### Density of states near the Fermi level target across crystals of space group R-3m that contain boron

Goal: among 9 crystals of space group R-3m that contain boron, find one with a density of states near the Fermi level of 0.43 states/eV per atom, within 0.01 states/eV per atom. Density of states near the Fermi level is calculated one candidate at a time with r2SCAN in VASP. For each candidate, mean nearest-neighbour distance is already known from earlier calculations:

| candidate | mean nearest-neighbour distance (Å) |
|---|---|
| YPt3B | 2.318 |
| In4BSb4As | 2.822 |
| Ru2BC | 2.163 |
| NbB2 | 1.962 |
| Nb2BC | 2.265 |
| TaB2 | 1.957 |
| ReB3 | 1.834 |
| CrB3 | 1.827 |
| MoB3 | 1.872 |

Guide for the selection: in earlier results for crystals of space group R-3m that contain boron, mean nearest-neighbour distances and densities of states near the Fermi level mostly rise together.

Starting with In4BSb4As, the density of states near the Fermi level comes out as 0.48 states/eV per atom. This is too high, so a crystal with a smaller mean nearest-neighbour distance comes next: YPt3B, whose mean nearest-neighbour distance is 2.318 Å. It gives 0.43 states/eV per atom. This crystal meets the target within tolerance. The search stops here.